## The band gap of HgSe (zinc blende) and the thickness of a film with (110) faces needed to hit the target

My goal was a band gap of 0.3 eV for HgSe (zinc blende), within 0.1 eV, by adjusting the thickness of a film with (110) faces. I did the calculations in VASP 6.6.1 at the PBE+D3(BJ) level. The structures themselves come from an earlier relaxation with PBE. Of all the settings, only 4.4, 6.6, 8.9 and 11.1 Å are open to me for runs.

I began with 8.9 Å, which gave 0.6 eV. That is too high, and from one run I couldn't tell which way to go, so I tried 6.6 Å next. It gave 0.7 eV. That moved away from the target. I switched to 11.1 Å, on the other side, and got 0.3 eV. This is close enough to 0.3 eV, and the search ended with that run.